Selection by elastic constant C13 within crystals of space group P3m1 that contain silver

The aim of this search is to find which of 8 crystals of space group P3m1 that contain silver has an elastic constant C13 of 77 GPa, within 2 GPa. The elastic constant C13 is calculated for one candidate at a time with PET-OMat-S in UPET. The candidates and their formation energies, as known from earlier calculations, are summarised below.

```
candidate  formation energy (eV/atom)
InAgAu2Sn                     -0.1077
In2Cu3Ag                       0.1877
Al2Cu3Ag                      -0.0316
Ga2Cu3Ag                       0.0274
CoCuAg                         0.2792
Ag2AuSn                        0.0347
InAgSe2                       -0.3576
Co5NiAg6                       0.2940
```

Among crystals of space group P3m1 that contain silver, earlier results indicate that a higher formation energy mostly goes with a higher elastic constant C13. The selection of candidates is guided accordingly.

The first candidate is Ag2AuSn, whose elastic constant C13 comes out as 62 GPa.

The result lies below the target. Accordingly, In2Cu3Ag was selected, whose formation energy of 0.1877 eV/atom is higher. Its calculation yielded 15 GPa.

The result for In2Cu3Ag moved away from the target, contrary to the rule of thumb, which indicates that formation energy is not the only factor. The search continues. Since the value falls short of the target, the next candidate was chosen with a higher formation energy. This is Co5NiAg6, at 0.2940 eV/atom, and the result was 76 GPa.

As this agrees with the target of 77 GPa, the crystal in question is the one sought, found after three runs.